I want to find which of 14 crystals that contain oxygen has a minimum direct gap of 0.452 eV, within 0.100 eV. I calculate the minimum direct gap for one candidate at a time with PBE in the unnamed code. Listing the formation energy of each candidate, taken from calculations done before:

| candidate | formation energy (eV/atom) |
|---|---|
| NaCa2V3O10 (P4/mmm) | -2.47 |
| BaSrZr2O6 (Cmmm) | -3.27 |
| MgCd3O4 (Cm) | -1.39 |
| LaAlO3 (cubic perovskite) | -3.27 |
| Hf3TiO8 (P4/mmm) | -3.19 |
| CdCo2O4 (Pmmn) | -1.02 |
| Sr2ZrTiO6 (Amm2) | -3.18 |
| HfO2 (P2_1/c) | -3.46 |
| Ta2NbAsO10 (Amm2) | -2.29 |
| HfTi2Pb3O9 (P4/mmm) | -2.33 |
| MgSiO3 (R-3) | -2.68 |
| YAl2BiO6 (I-42m) | -2.63 |
| LiGaO2 (P6_3/mmc) | -1.78 |
| MgSi2GeO7 (C2) | -2.41 |

From what I have seen before for crystals that contain oxygen, the minimum direct gap tends to fall as the formation energy rises. I pick candidates on that basis.

1. First run: BaSrZr2O6, with a minimum direct gap of 3.399 eV.
2. The result is above the target, so I picked LiGaO2, with a higher formation energy of -1.78 eV/atom. Result: 2.846 eV.
3. To bring the value down I chose CdCo2O4, whose formation energy of -1.02 eV/atom is higher. Its result is 0.393 eV.

This is within tolerance, so the search ends here after three runs.